Aim: find which of 11 crystals of three elements reaches a minimum direct gap of 3.0 eV, give or take 0.2 eV. Method rev-vdW-DF2, program VASP 6.6.1, one crystal at a time. Structure relaxation was done earlier, with PBEsol.

For all candidates the mean atomic mass is known beforehand, as listed here:

```
candidate         mean atomic mass (u)
Ga3AlAs4 (I-42m)                  67.0
ZnPbSe2 (R3m)                    107.6
CdCO3 (R-3c)                      34.5
Nb4Ag2O11 (C2/m)                  44.9
ZrSi2O6 (C2)                      27.0
SnSiO3 (R-3)                      39.0
KSbO2 (R-3m)                      48.2
HfSiC2 (P3m1)                     57.6
CsNbS3 (Amm2)                     64.4
GeB12C2 (Cm)                      15.1
MgSiO3 (R-3)                      20.1
```

Earlier results for crystals of three elements show that those with a higher mean atomic mass mostly have a smaller minimum direct gap. I use this to choose the next candidate.

1. For ZrSi2O6, the first candidate, the minimum direct gap is 5.4 eV.
2. Above target, so I go to CsNbS3, with a higher mean atomic mass of 64.4 u, and get 1.6 eV.
3. The linear estimate from the last two results is a mean atomic mass of roughly 50.6 u. The closest remaining candidate is KSbO2, at 48.2 u. Result: 1.5 eV.
4. KSbO2 does not follow the guide: its result is further off. So mean atomic mass is not the only thing that matters, and I continue. Since the value is too low, I pick CdCO3, whose mean atomic mass is lower at 34.5 u. Result: 3.8 eV.
5. Linear estimate: a mean atomic mass of about 39.3 u. Among the remaining crystals SnSiO3 comes closest at 39.0 u. It gives 3.0 eV.

This crystal meets the target of 3.0 eV, and the search is over.